I looked among 9 crystals of space group P3m1 that contain phosphorus for a band gap of 1.29 eV, within 0.06 eV. The band gap was calculated for one candidate after another, with MS2 in GPAW. Earlier calculations give the mean nearest-neighbour distance of all candidates, as listed below.

| candidate | mean nearest-neighbour distance (Å) |
|---|---|
| AlIn3As3P | 2.528 |
| In2AsP | 2.577 |
| AlB2AsP2 | 2.034 |
| GaAlP2 | 2.372 |
| AlGeP | 2.378 |
| Al3AsP2 | 2.384 |
| Al2AsP | 2.397 |
| LaAlAsP | 2.553 |
| In3As2P | 2.593 |

For crystals of space group P3m1 that contain phosphorus, earlier results indicate that a larger mean nearest-neighbour distance mostly goes with a smaller value of band gap, and I chose the candidates with this in mind.

A first run for In2AsP gives 0.49 eV. Since the result is too low, the next candidate has a smaller mean nearest-neighbour distance. I chose AlGeP (2.378 Å), which gives 0.98 eV. That is too low, so I turned next to a crystal with a smaller mean nearest-neighbour distance: GaAlP2, whose mean nearest-neighbour distance is 2.372 Å. It gives 1.96 eV. After three runs, the search ends without a match. From the results so far and the rule that guided the search, I expected the wanted crystal to have a mean nearest-neighbour distance between 2.372 Å and 2.378 Å, but none of the untried candidates falls in that range. The closest result was that of AlGeP, at 0.98 eV.